We have 9 crystals of two elements. We want one whose minimum direct gap is 3.94 eV, give or take 0.20 eV. Candidates are calculated one by one with rSCAN in VASP. Structural relaxation was done first, with PBE, not with the method used for the values here. The mean atomic mass of each candidate is known in advance. Here it is.

\begin{tabular}{lr}
\hline
candidate & mean atomic mass (u) \\
\hline
BeSe (wurtzite) & 43.99 \\
Cu2O (Pn-3m) & 47.70 \\
MgTe (zinc blende) & 75.95 \\
SiC (wurtzite) & 20.05 \\
Si3Ge (Imm2) & 39.22 \\
MgO (P6\_3/mmc) & 20.15 \\
Ag2O (Pn-3m) & 77.25 \\
HfC (P6\_3mc) & 95.25 \\
TiO2 (P3\_121) & 26.62 \\
\hline
\end{tabular}

For crystals of two elements, earlier results link mean atomic mass and minimum direct gap. Where the mean atomic mass is higher, the minimum direct gap is mostly smaller. That steers the search.

Our first choice is MgTe. The calculation gives 2.92 eV.

That is too low. So we pick a crystal with a lower mean atomic mass: Cu2O, whose mean atomic mass is 47.70 u. It gives 0.68 eV.

Cu2O does not follow the rule of thumb. Its result is further from the target. Other things besides the mean atomic mass matter, so we press on. A lower mean atomic mass should bring the value up. So we try SiC, at 20.05 u. The result is 4.45 eV.

The last two results, joined by a straight line, point to a mean atomic mass of roughly 23.79 u. Next: TiO2 (26.62 u), result 3.85 eV.

So this crystal is the one sought. We stop here.